Among 16 crystals of three elements, we look for one with a formation energy of -1.02 eV/atom, to within 0.10 eV/atom. Each candidate is calculated in turn with LDA, using CP2K.

The following table lists the mean nearest-neighbour distance for each candidate, taken from earlier calculations.

| candidate | structure | mean nearest-neighbour distance (Å) |
|---|---|---|
| Sn2SeS | R-3m | 2.880 |
| HgCdTe2 | R3m | 2.797 |
| Si3P2N2 | P2_1/m | 1.877 |
| LaVO4 | I4_1/amd | 1.825 |
| Zn5CdO6 | P3m1 | 1.963 |
| LaYTe6 | Amm2 | 3.118 |
| Al4SbAs3 | P-43m | 2.477 |
| SnSiO4 | F-43m | 1.647 |
| ZnSn2O3 | C2/m | 2.086 |
| Zn2HgSe3 | I2_12_12_1 | 2.491 |
| YGaO3 | R3c | 1.989 |
| ZrSiGe2 | Pmm2 | 2.526 |
| Al4Se3S3 | P2/m | 2.388 |
| In4Se3S | Pm-3m | 2.858 |
| Pb6SeS5 | P-3m1 | 2.913 |
| ZrSnSe4 | P2/m | 2.669 |

Among crystals of three elements, a larger mean nearest-neighbour distance has mostly gone with a higher formation energy in earlier results. We use this to decide which candidate to try.

The search begins with HgCdTe2, whose formation energy turns out to be -0.26 eV/atom.

That is too high, so we turn to a crystal with a smaller mean nearest-neighbour distance: Zn2HgSe3, whose mean nearest-neighbour distance is 2.491 Å. It gives -0.39 eV/atom.

Since the value is too high, we pick a candidate with a smaller mean nearest-neighbour distance. That is ZnSn2O3, at 2.086 Å, which yields -1.36 eV/atom.

From a linear estimate based on the last two results, the target lies at a mean nearest-neighbour distance of about 2.228 Å. The nearest remaining candidate, Al4Se3S3 with 2.388 Å, gives -1.00 eV/atom.

That matches the target of -1.02 eV/atom, so this crystal is the one sought.